Biaxial strain in the (0001) plane needed for a given density in Li2NbBiO6 (R-3)

At which biaxial strain in the (0001) plane does the density of Li2NbBiO6 (R-3) reach 5.612 g/cm³, within 0.002 g/cm³? Calculations with SevenNet-0 in SevenNet 0.13.0 answer this. Calculations can be done for 0, +1.5, +3 and +4.5 % and for no other setting.

We start at +1.5 %. The result is 5.713 g/cm³. The value so far is too high. We know that stretching a crystal usually lowers its density. This points to +4.5 % as the next setting. It gives 5.607 g/cm³. Since the target falls between the results at +1.5 % and +4.5 %, +3 % comes next. There the value is 5.613 g/cm³. The tolerance is met, so the search ends. It took three runs in total. By interpolation, the value would be exactly 5.612 g/cm³ at about +3.25 %.